We ask at which biaxial strain in the (11-20) plane the density of Ir3RuO8 (R-3) reaches 10.972 g/cm³ within 0.020 g/cm³, and answer this with PBE calculations in VASP. We compute this quantity only at 0, +1, +2 and +3 %.

At +3 %, the calculation yields 10.839 g/cm³. With the current value too low, we turn to +1 %, because stretching a crystal usually lowers its density. This run yields 11.111 g/cm³. Drawing a straight line through the two latest results places the target at about +2.0 %. At the nearest setting, +2 %, we find 10.974 g/cm³. With this value inside the tolerance around the target of 10.972 g/cm³, the search concludes.